Among 10 point defects in crystals that contain nickel, one with a maximum atomic orbital moment of 0.147 μB, within 0.006 μB, is sought. Candidates are calculated one at a time with PBEsol+SOC in VASP 6.6.1. These calculations use structures previously relaxed with r2SCAN. Earlier calculations supply the following values of maximum atomic spin moment:

```json
[
  {"candidate": "Al2NiO4", "crystal structure": "spinel", "defect": "Sn-doped, cell of 56 atoms", "max. spin moment of an atom (μB)": 1.525},
  {"candidate": "NiMoO4", "crystal structure": "P2/c", "defect": "Al-doped, cell of 24 atoms", "max. spin moment of an atom (μB)": 1.348},
  {"candidate": "MgNiO3", "crystal structure": "R-3", "defect": "Ni vacancy, cell of 39 atoms", "max. spin moment of an atom (μB)": 0.515},
  {"candidate": "NiPdGe", "crystal structure": "P4/nmm", "defect": "25% Fe", "max. spin moment of an atom (μB)": 1.460},
  {"candidate": "GeNi2O4", "crystal structure": "spinel", "defect": "Br-doped, cell of 28 atoms", "max. spin moment of an atom (μB)": 1.531},
  {"candidate": "Y2ZnNiO6", "crystal structure": "R-3", "defect": "Al-doped, cell of 40 atoms", "max. spin moment of an atom (μB)": 0.243},
  {"candidate": "MnNiF6", "crystal structure": "R-3", "defect": "Sn-doped, cell of 32 atoms", "max. spin moment of an atom (μB)": 2.783},
  {"candidate": "BaNiO2", "crystal structure": "Cmcm", "defect": "25% Al", "max. spin moment of an atom (μB)": 0.365},
  {"candidate": "Mg6NiO8", "crystal structure": "Fm-3m", "defect": "Mg interstitial, cell of 31 atoms", "max. spin moment of an atom (μB)": 0.775},
  {"candidate": "Ni", "crystal structure": "fcc", "defect": "Nb-doped, cell of 27 atoms", "max. spin moment of an atom (μB)": 0.593}
]
```

Earlier results for point defects in crystals that contain nickel show that those with a larger maximum atomic spin moment mostly have a larger maximum atomic orbital moment. This guides the choice. The search starts with BaNiO2 with 25% Al: 0.012 μB. Too low. Moving to a larger maximum atomic spin moment, the next candidate is Br-doped GeNi2O4 (1.531 μB), which yields 0.149 μB. Being close enough to 0.147 μB, this crystal ends the search.